Which of 16 crystals of four elements has a volume per atom of 23.694 Å³ within 0.800 Å³? Candidates calculated in turn with PBEsol using VASP 6.6.1.

Candidates with their known mean atomic mass:

```
candidate,structure,mean atomic mass (u)
Al5Ga3As4P4,Cm,48.0
Ga2In4Sb5P,P3m1,103.2
Na3CuH4O4,Cm,16.7
CoPdSi2Ge2,R-3m,61.1
TiCrWN3,P-3m1,54.3
NaZr2GaO6,P4/mmm,37.1
CaLi2ZrS4,Pc,34.2
Al2Ga2AsP3,Amm2,45.2
AlGaInSb3,Pmm2,96.1
Si3Ge4Sn8Pb,P3m1,95.7
Ga2InBiO6,R3,55.9
MnCr3GaIn,P4mm,65.9
TiSn3Se4S4,R3m,70.7
NaCuSnN2,P-4m2,46.7
AlCd2AgO4,P2/m,53.0
LiTiV2O6,Cm,25.3
```

For crystals of four elements, earlier results give a trend: where the mean atomic mass is higher, the volume per atom is mostly larger. The choice of candidates follows this.

Run 1, LiTiV2O6: volume per atom 10.312 Å³.

This is too low, so the next candidate has a higher mean atomic mass: TiSn3Se4S4, with 70.7 u. It gives 23.846 Å³.

This crystal fits. No further candidates checked.